At which biaxial strain in the (001) plane does the mean nearest-neighbour distance of Ta4Se5S3 (Pm) reach 2.5123 Å, within 0.0007 Å? Calculations with PBE+D3(BJ) in GPAW answer this. Only the values -1, -0.5, 0, +0.5 and +1 % can be sampled in the calculations.

The first run, at 0 %, gives 2.5158 Å. The last value was too high. It is known that stretching a crystal usually moves its atoms apart. This points to −1 % as the next setting. The run gave 2.5087 Å. The last two runs, joined by a straight line, point to about −0.49 %. At −0.5 %, the nearest available setting, the result is 2.5122 Å. With 2.5122 Å at −0.5 %, the target of 2.5123 Å is met. In total, three runs were made.

The runs are collected in the table that follows, in the order they were carried out.

```
strain (%)	mean nearest-neighbour distance (Å)
0	2.5158
-1	2.5087
-0.5	2.5122
```